### A search over biaxial strain in the (100) plane for a given mean nearest-neighbour distance in Ba2LaRuO6 (P-1)

We want to find the biaxial strain in the (100) plane at which Ba2LaRuO6 (P-1) has a mean nearest-neighbour distance of 2.1623 Å, within 0.0007 Å. The runs are done with r2SCAN+rVV10, using the unnamed plane-wave code. It is worth stating the constraint explicitly: the only settings available for runs are -0.5, 0, +0.5 and +1 %.

We begin at 0 % and obtain 2.1517 Å.

The value so far is too low. Since stretching a crystal usually moves its atoms apart, the next setting should lie on the side this indicates, and so we take +1 %, which gives 2.1622 Å.

That lies within the tolerance of the target, so the search ends here.